This page records a search for the biaxial strain in the (001) plane at which the volume per atom of Al2NiRu (P4/mmm) comes to 13.172 Å³, with a tolerance of 0.030 Å³. All runs use PBE in VASP. Only the settings -1.6, -0.8, 0, +0.8 and +1.6 % are available for runs.

A first calculation at 0 % yields 12.902 Å³.

So far the result is too low, and we know that stretching a crystal usually gives it more volume. That points to +1.6 % as the next setting. It gives 13.170 Å³. That is within the tolerance, and the search is complete.